Finding the share of N replaced by P that gives BN (wurtzite) a prescribed volume per atom

The volume per atom of BN (wurtzite) is to be brought to 9.6 Å³, with a tolerance of 0.3 Å³, by varying the share of N replaced by P. All values are obtained from PBEsol calculations in the unnamed code. The settings at which a calculation may be performed are restricted to 0, 16.7, 66.7, 83.3 and 100 %.

First, the calculation is carried out at 83.3 %. The result is 10.5 Å³. A value above the target is obtained, and a second point is needed to see the trend. At 66.7 %, the result is 9.4 Å³. Since this lies within the tolerance, no further run is needed.